One candidate at a time, PBE+D3(BJ) calculations in VASP give the minimum optical phonon frequency of 17 crystals of space group P3m1, with the aim of reaching 16.35 cm⁻¹ within 4.00 cm⁻¹. For every candidate, the mean atomic mass is known in advance. The values are as follows.

| candidate | mean atomic mass (u) |
|---|---|
| PtSnS4 | 73.67 |
| TiSnSe4 | 80.41 |
| ZnCdNCl | 56.81 |
| TiSnS4 | 49.14 |
| ScInGeS | 66.12 |
| TiSnSeS3 | 56.95 |
| LaInTe3 | 127.31 |
| Ti2Se3S | 60.78 |
| Zr2SeS3 | 59.60 |
| GaAuS2 | 82.70 |
| MgZnO2 | 30.42 |
| CdPbI4 | 137.87 |
| LaAlTe3 | 109.74 |
| Hf3SeS5 | 86.08 |
| CuBiPCl | 84.74 |
| LaAlO3 | 42.78 |
| Mg2BrCl3 | 39.14 |

Since earlier results for crystals of space group P3m1 show that those with a higher mean atomic mass mostly have a lower minimum optical phonon frequency, the mean atomic mass of each candidate offered a guide to where its minimum optical phonon frequency would lie.

Starting with TiSnSeS3, the calculation gives 29.82 cm⁻¹. The result is too high. Turning to a higher mean atomic mass, the next candidate is ScInGeS (66.12 u), which gives 79.48 cm⁻¹. Contrary to the rule of thumb, ScInGeS lies further from the target, which shows that the mean atomic mass alone does not decide the result. The search goes on. With the value too high, a candidate with a higher mean atomic mass follows. LaInTe3, whose mean atomic mass is 127.31 u, gives 24.01 cm⁻¹. According to a straight line through the last two results, a mean atomic mass of about 135.76 u should meet the target. The closest of the remaining crystals is CdPbI4, with 137.87 u, which gives 14.40 cm⁻¹. The crystal therefore meets the condition, and no further candidates need to be checked.